## Screening crystals that contain palladium for a target elastic constant C11

Which of 11 crystals that contain palladium has an elastic constant C11 of 159.0 GPa, within 7.0 GPa? I calculate the elastic constant C11 with PET-OMat-S in UPET, one candidate at a time. For each candidate, the volume per atom from earlier calculations is:

| candidate | structure | volume per atom (Å³) |
|---|---|---|
| V3Pd | Cu3Au type | 14.023 |
| Ba2Pd4Bi3P | P4mm | 26.286 |
| Ni2Pd2SiGe | P4mm | 13.329 |
| Co3Ni2Pd2 | I4mm | 12.184 |
| Li2AlPd | F-43m | 14.171 |
| PdS | P4_2/mmc | 19.322 |
| NiPd | WC type | 13.309 |
| LaPd2As2 | P4/mmm | 20.015 |
| KPd2As2 | P4/mmm | 20.631 |
| Fe2Co3Pd3 | P-4m2 | 12.953 |
| ZnNiAuPd | F-43m | 14.360 |

The choice follows what earlier results show for crystals that contain palladium, namely that the elastic constant C11 tends to fall as the volume per atom rises.

My first run is for Co3Ni2Pd2, and the result is 313.1 GPa.

Above the target. A crystal with a larger volume per atom comes next, KPd2As2 with 20.631 Å³, giving 115.3 GPa.

Linear estimate from the last two runs: a volume per atom of about 18.765 Å³. Of those left, PdS (19.322 Å³) is nearest and gives 127.2 GPa.

The straight line through the last two results crosses the target at a volume per atom near 15.824 Å³. The nearest candidate still open is ZnNiAuPd, with 14.360 Å³, and its result is 137.8 GPa.

The result is below the target. Next is Fe2Co3Pd3, with a smaller volume per atom of 12.953 Å³, which gives 158.1 GPa.

This crystal meets the target, and I end the search.